Which of these 11 crystals of four elements has a minimum direct gap of 0.757 eV, within 0.090 eV? To find out, I calculate the minimum direct gap for one candidate at a time with optB88-vdW in VASP 6.6.1. The crystal structures were relaxed beforehand with a different method, PBEsol.

We already know the mean atomic mass of all the candidates. They are listed here:

```
candidate    structure  mean atomic mass (u)
BaPIO2            Cmcm                 65.44
Cs2SnI3Cl3         R3m                 96.84
K2Sr3La2O7        Immm                 52.20
Cs2HfI3Cl3         R3m                103.48
CsNaSeO4         P-3m1                 42.70
K2TaNbO6            Pm                 44.80
Cs2Ge2I3Br3         Cm                103.15
Cd4SiGeO8          I-4                 48.45
Ca2LaNbO6        Fm-3m                 40.80
Sr2TiSnO6         I4/m                 43.78
BaSn2PbO6       P4/mmm                 67.79
```

In earlier results for crystals of four elements, the ones with a higher mean atomic mass were mostly the ones whose minimum direct gap was smaller, and that guided the order of the search.

Starting with K2TaNbO6, the result was 2.322 eV.

The value is too high, so the next choice was Cs2Ge2I3Br3, whose mean atomic mass is higher at 103.15 u. It came out at 0.608 eV.

Drawing a straight line through the last two results, the target should lie near a mean atomic mass of 98.08 u. The closest remaining candidate is Cs2SnI3Cl3 (96.84 u), which gave 0.730 eV.

Since that is close enough to 0.757 eV, this crystal is the one the search was meant to find, and the search ends after three runs.